**Which of the strontium-doped crystals that contain oxygen has the wanted change in volume per atom?**

Which of 13 strontium-doped crystals that contain oxygen has a change in volume per atom of 1.5 %, within 0.3 %? I calculate the change in volume per atom with PBEsol in the unnamed code, one candidate at a time.

Earlier calculations give the distance to the site's neighbours of each candidate, listed in the table below.

| candidate | crystal structure | defect | mean distance to neighbours (Å) |
|---|---|---|---|
| ZrO2 | P2_1/c | Sr-doped, cell of 24 atoms | 2.442 |
| KPd2O3 | R-3m | Sr-doped, cell of 48 atoms | 2.554 |
| BaTiO3 | R3m | Sr-doped, cell of 35 atoms | 2.319 |
| KNbO3 | Amm2 | Sr-doped, cell of 30 atoms | 2.775 |
| LaN3O6 | R3m | Sr-doped, cell of 50 atoms | 2.647 |
| K3TaO8 | I-42m | Sr-doped, cell of 24 atoms | 2.508 |
| Ba2LaNbO6 | C2/m | Sr-doped, cell of 40 atoms | 2.422 |
| BaCaW2O8 | I-4 | Sr-doped, cell of 48 atoms | 2.613 |
| PbTiO3 | P4mm | Sr-doped, cell of 40 atoms | 2.369 |
| Ba2ZrTiO6 | Amm2 | Sr-doped, cell of 40 atoms | 2.875 |
| LaYO3 | R32 | Sr-doped, cell of 30 atoms | 2.516 |
| Ba2ScNbO6 | Fm-3m | Sr-doped, cell of 40 atoms | 2.312 |
| LiLa2FeO6 | R-3 | Sr-doped, cell of 40 atoms | 2.656 |

Earlier results on strontium-doped crystals that contain oxygen link a larger distance to the site's neighbours to a smaller change in volume per atom in most cases, and I rely on that when picking candidates. The first candidate is Sr-doped LaN3O6. Its change in volume per atom comes out as 0.7 %. That is too low, so I turn to a crystal with a smaller distance to the site's neighbours: Sr-doped BaCaW2O8, whose distance to the site's neighbours is 2.613 Å. It gives 1.3 %. This is the crystal I was looking for, so the search ends here.